It is to be determined at which strain along [11-20] under uniaxial stress a volume per atom of 17.46 Å³ ± 0.03 Å³ is obtained for WMoS4 (P-6m2). GFN1-xTB calculations are run in tblite for this. The runs are restricted to -2.4, -1.2, +1.2 and +2.4 %.

First, -1.2 % is tried. This gives 17.17 Å³. It is known that stretching a crystal usually gives it more volume. With the current value too low, the search was therefore moved to +2.4 %, which gave 17.57 Å³.

The linear estimate from the last two runs is about +1.4 %. At +1.2 %, the closest setting available, 17.44 Å³ is obtained. The target of 17.46 Å³ is reached within the tolerance. No further settings were tried.